The aim is to find which of 9 crystals of space group R-3m has a mean nearest-neighbour distance of 2.66 Å, within 0.02 Å. The mean nearest-neighbour distance is calculated for one candidate at a time, with MACE-MPA-0 in MACE. Each candidate's mean atomic mass is already available. The values are given below.

```
candidate   mean atomic mass (u)
CoNiGe4                       68
Y2Al3N5                       33
Co4AgPd3                      83
YSc2AlN4                      33
Na3LiNb4N8                    35
SnPb4Se5                     134
YSc2InN4                      44
YSc2GaN4                      38
NiMo                          77
```

Within crystals of space group R-3m, earlier results show a trend. Those whose mean atomic mass is higher mostly have a mean nearest-neighbour distance that is larger. This trend guides which candidate is taken next.

Beginning with Y2Al3N5, the calculated mean nearest-neighbour distance is 2.18 Å. Since the result is too low, Co4AgPd3 is chosen next for its higher mean atomic mass of 83 u. It yields 2.67 Å. The result meets the target of 2.66 Å within the tolerance. This crystal is the one sought, and the search ends after two runs.